## The share of In replaced by Ga that gives In2SeS (P-6m2) a chosen lattice parameter c

Calculations with PET-OMat-S+D3(BJ), run in UPET 0.3.1, were used to find the share of In replaced by Ga that brings the lattice parameter c of In2SeS (P-6m2) to 15.92 Å, allowing a deviation of 0.04 Å. For this question the available runs cover 0, 25, 50, 75 and 100 % only.

Starting at 50 %, the calculation gives 16.06 Å. This is too high, and since a single run does not show which way to go, a second one is made at 75 %, giving 15.90 Å. This result lies within the tolerance, and the search ends. An interpolation between the runs places the exact value of 15.92 Å at roughly 71.9 %.